Calculations with PBEsol+DMFT in w2dynamics were used to find, among 13 crystals that contain tungsten, one whose quasiparticle mass enhancement is 1.91, within 0.01. One candidate was calculated at a time. Structural relaxation had been carried out beforehand with r2SCAN. The calculations assume a paramagnet at 600 K. Listed below is the maximum lasting d-shell moment of each candidate, taken from earlier calculations.

| candidate | structure | max. lasting moment of a d shell (μB) |
|---|---|---|
| TiWSi2C4 | P3m1 | 0.1 |
| Ru2WMo | P4/mmm | 0.1 |
| ZrTiWSi6 | P2 | 0.1 |
| W2Mo3N5 | P-6m2 | 0.1 |
| Ti2WSi2 | P4/mbm | 0.1 |
| ZrVW2N2 | Amm2 | 0.2 |
| Pd2W | I4/mmm | 0.0 |
| Nb2WCN2 | Amm2 | 0.0 |
| Ni7W | Fm-3m | 0.5 |
| VWB2 | Amm2 | 0.1 |
| Ta2NbWSi4 | Pmm2 | 0.1 |
| TiW | Fd-3m | 0.3 |
| Pt2WMo5 | P-4m2 | 0.1 |

In the search, use was made of earlier results for crystals that contain tungsten, which show that a larger quasiparticle mass enhancement is mostly found together with a larger maximum lasting d-shell moment. The first calculation was done for Pd2W and gave a quasiparticle mass enhancement of 1.02. To bring the result up, Ni7W was taken next, as its maximum lasting d-shell moment of 0.5 μB is larger. It gave 1.91. The target of 1.91 is met within the tolerance, so this crystal is the one that was sought.